The question is which of 12 films that contain aluminium has a minimum direct gap of 1.60 eV, within 0.05 eV. The minimum direct gap is calculated with PBEsol in VASP 6.6.1, for one candidate at a time. The table below lists the mean nearest-neighbour distance of each candidate. These values come from earlier calculations.

```
candidate           crystal structure                     film  mean nearest-neighbour distance (Å)
Al3AsPN(11-20)                   P3m1                    5.5 Å                                2.112
AlGa2N3(11-20)                   P3m1                    4.7 Å                                1.847
AlGaIn2O6(11-20)                  R-3                    7.9 Å                                1.927
AlAuTe2(11-20)                    R3m                    8.9 Å                                2.598
AlP(110)                  zinc blende                   17.4 Å                                2.352
Al2GaSb3(010)                      Cm                   13.0 Å                                2.649
Ga3AlN4(11-20)                   P3m1                    6.3 Å                                1.858
AlGaInSb3(010)                   Imm2                    4.4 Å                                2.650
GaAlN2(11-20)                    P3m1                    4.7 Å                                1.843
Al2AsP(010)                    Pmc2_1                    6.8 Å                                2.378
Al2Ga2SbP2Cl3(100)                  –  10 Å, Sb at the surface                                2.372
AlGa5N6(10-10)                   P31m                   14.3 Å                                1.897
```

Among films that contain aluminium, the mean nearest-neighbour distance and the minimum direct gap mostly move in opposite directions. So a larger mean nearest-neighbour distance points to a smaller minimum direct gap. This guides the next choice.

The search begins with Al3AsPN(11-20), which gives 0.64 eV.

This falls short of the target. The next crystal, GaAlN2(11-20), has a smaller mean nearest-neighbour distance of 1.843 Å. Its result is 1.60 eV.

This is the crystal that was looked for. The search ends here.